The mean nearest-neighbour distance of crystals that contain titanium and the search for a specified value

Which of 11 crystals that contain titanium has a mean nearest-neighbour distance of 2.5514 Å, to within 0.0200 Å? To answer this, candidates are calculated one after another with MACE-MPA-0 in MACE 0.3.16.

The mean atomic mass of each candidate is already known and is listed below.

```
candidate  structure  mean atomic mass (u)
TiGaO3           R3c                    33
TiSiO4           I-4                    23
TiPt4Si3          Pm                   114
Ti2TaVS8        Cmm2                    49
ZrTiO4        P4/mmm                    34
TiV2W3N6        Imm2                    65
TiOsAs          P31m                   104
HfTiMo2O8         P2                    46
SrTi2SnO6     P4/mmm                    40
Y3Ti2AlO9      P-3m1                    36
Hf3TiO8        I-42m                    59
```

Since earlier results for crystals that contain titanium show a larger mean nearest-neighbour distance mostly where the mean atomic mass is higher, the candidates are chosen with this in view.

For TiSiO4, the first candidate, the mean nearest-neighbour distance comes out as 1.6635 Å. The value is below the target. A higher mean atomic mass is therefore sought, and TiOsAs (104 u) is calculated next, giving 2.5554 Å. The search among the crystals is therefore complete, with this crystal meeting the target of 2.5514 Å.